Adjustment of the mean nearest-neighbour distance of SrZrO3 (Cmcm) through the biaxial strain in the (001) plane

For SrZrO3 (Cmcm), the biaxial strain in the (001) plane is sought at which a mean nearest-neighbour distance of 2.1964 Å is obtained, with a tolerance of 0.0010 Å. All runs were carried out with CHGNet 0.3.0 in the chgnet package. Only the settings -2.25, -1.5, -0.75 and 0 % could be sampled in the runs.

A first run at 0 % gives 2.2180 Å. Because stretching a crystal usually moves its atoms apart, and the current value is too high, the search was moved to −0.75 %. There, 2.2104 Å was obtained. A straight line through the last two results reaches the target at about −2.13 %. The nearest available setting, −2.25 %, gives 2.1969 Å. This result meets the target within the tolerance. The search was accordingly concluded, three runs having been made in all.